For RuGeSe4 (Cmmm), the question was which pressure would bring the lattice parameter a to 8.1776 Å, within 0.0040 Å. Runs with PET-OMAD-S in UPET were made to settle it. The available settings were 0, 0.5, 1 and 2 GPa, and no calculations were made between or beyond them.

The search started with a run at 0 GPa, which gave 8.1990 Å. At this stage the value was too high. It is known that pressure usually shortens the lattice parameters. The search therefore continued with 0.5 GPa, and the result was 8.1787 Å. The value was within the tolerance of the target, which ended the search.